The question: at which pressure does the band gap of Cs2BaPbCl6 (P4/mmm) reach 2.491 eV, within 0.030 eV? Calculations with PBE in VASP 6.6.1 answer it. Only the settings 0, 2, 4 and 6 GPa are open to us.

The starting point is 0 GPa. There the value is 2.855 eV. The first run used an extreme setting. Its value is too high. Only settings on one side remain. The next run uses 4 GPa. It gives 2.489 eV. The result is close enough to 2.491 eV. The search is complete after two runs. An interpolation between runs places exactly 2.491 eV at about 3.98 GPa.